At which strain along [0001] under uniaxial stress does the maximum zone-centre phonon frequency without LO shift of WSiGe (P3_212) come to 368 cm⁻¹, within 2 cm⁻¹? PBEsol calculations in the unnamed plane-wave code were used to find out. Runs were possible only at -1.5, -0.75, 0, +0.75 and +1.5 %.

The search started at 0 %, which gave 359 cm⁻¹. Too low. A further run at +0.75 % was made to establish the direction and returned 351 cm⁻¹. A linear estimate from the last two results put the target at about −0.84 %. The run was made at −0.75 %, the closest setting, and gave 368 cm⁻¹. This was within the tolerance, and the search ended after three runs.

All runs from the steps above were collected in the table below, earliest first.

```
strain (%)  max. phonon at Γ, no LO shift (cm⁻¹)
0                                            359
0.75                                         351
−0.75                                        368
```